This section determines the share of Mg replaced by Zn that brings the lattice parameter c of Mg4Te2SeS (Pm) to 7.49 Å, to within 0.02 Å, using AM05 as implemented in SIESTA 5.4.2. Calculations are available only at the settings 0, 25, 50, 75 and 100 %.

The first run, at 0 %, gives 7.58 Å. First run: extreme setting, value too high. Only the settings on one side remain, so 50 % comes next. Result: 7.35 Å. The last two results, joined by a straight line, point to about 20 %. Since the nearest available setting is 25 %, the next run is made there. It gives 7.48 Å. This meets the target of 7.49 Å within the tolerance, and the search concludes after three runs.